I now ask what pressure brings the density of BN (Fmm2) to 2.368 g/cm³, allowing a tolerance of 0.020 g/cm³. To find out, I carried out a series of GFN1-xTB calculations in tblite 0.8.0. Calculations are available only at the following settings: 0, 1, 2 and 4 GPa.

The first run, at 2 GPa, gives 2.451 g/cm³. The value so far is too high. Since pressure raises the density, I move to 1 GPa, which gives 2.364 g/cm³. With this result inside the tolerance, no further runs are needed. The search took two runs.